The task is to find which of 12 films with (001) faces has an electron affinity of 2.9 eV, within 0.2 eV. The electron affinity is calculated with PW91 in VASP 6.6.1, one candidate at a time. A word on the structures: they were relaxed with PBE before the calculations reported here. Earlier calculations give the band gap of every candidate. These values are collected in the following table.

```
candidate	crystal structure	film	band gap (eV)
Na3HF2(001)	C2/m	12.7 Å	3.860
TiO2(001)	rutile	7.4 Å	1.490
HfO2(001)	I4_1/amd	5.3 Å	3.761
SnS2(001)	Fd-3m	5.3 Å	1.171
ZrO2(001)	I4_1/amd	13.5 Å	3.108
LuScO3(001)	C2/m	11.7 Å	3.938
GeO2(001)	P4_12_12	7.3 Å	1.934
OsS2(001)	Pa-3	11.3 Å	0.377
Ba2HfO4(001)	I4/mmm	20.4 Å	2.736
MgHf2O5(001)	Cmcm	10.5 Å	3.540
SiO2(001)	P4_12_12	8.9 Å	3.535
Al2O3(001)	C2/m	22.0 Å	2.820
```

For films with (001) faces, previous results indicate that the band gap and the electron affinity tend to move in opposite directions, those with a larger band gap mostly having a smaller electron affinity. We use this to pick candidates.

The search starts with GeO2(001). Its electron affinity is 6.2 eV. Too high. Following the rule of thumb, we choose LuScO3(001), whose band gap of 3.938 eV is larger, and find 2.2 eV. By a linear estimate the target should lie at a band gap of about 3.587 eV. No remaining candidate is closer than MgHf2O5(001), at 3.540 eV, and its result is 2.0 eV. Contrary to the rule of thumb, MgHf2O5(001) lies further from the target. Evidently the band gap is not the whole story, and we continue. Since the value is too low, the next candidate is Al2O3(001), with a smaller band gap of 2.820 eV. Its result is 3.8 eV. The two latest results, taken on a straight line, point to a band gap of roughly 3.180 eV. We choose ZrO2(001), whose band gap of 3.108 eV is the nearest remaining, and obtain 2.9 eV. Since the result is within the tolerance, the search has found its crystal.